We want to find, among 9 crystals that contain potassium, a crystal with a minimum direct gap of 4.392 eV, allowing 0.100 eV either way. The minimum direct gap is calculated for one candidate after another with PBE0@PBE in GPAW. Before these calculations, the crystal structures had been relaxed with a different method, PBEsol.

Each candidate's mean atomic mass is known in advance and appears in the table.

\begin{tabular}{lrr}
\hline
candidate & structure & mean atomic mass (u) \\
\hline
KLiS & P4/nmm & 26 \\
KCaNbPbO6 & F-43m & 48 \\
KYTe2 & R-3m & 96 \\
KLaO2 & R-3m & 53 \\
KYS2 & R-3m & 48 \\
KYO2 & R-3m & 40 \\
K2HgF4 & I4/mmm & 51 \\
KYSe2 & R-3m & 71 \\
Rb2K3Cl5 & C2/m & 47 \\
\hline
\end{tabular}

Among crystals that contain potassium, earlier results show that the minimum direct gap is mostly smaller when the mean atomic mass is higher. This guides our choice of candidate. We start with KLiS. The calculation gives 5.030 eV. The result is above the target. Following the rule of thumb, we move to a higher mean atomic mass and choose KYO2 (40 u), which gives 6.758 eV. With KYO2, the search moved away from the target despite the rule of thumb. The mean atomic mass does not decide everything, and we continue. To bring the value down toward the target, we try KYTe2, with a higher mean atomic mass of 96 u. The result is 3.764 eV. We are below the target, so we go to KYSe2, whose mean atomic mass of 71 u is lower. This gives 4.456 eV. This is within the tolerance of the target, so this crystal is the one we were looking for.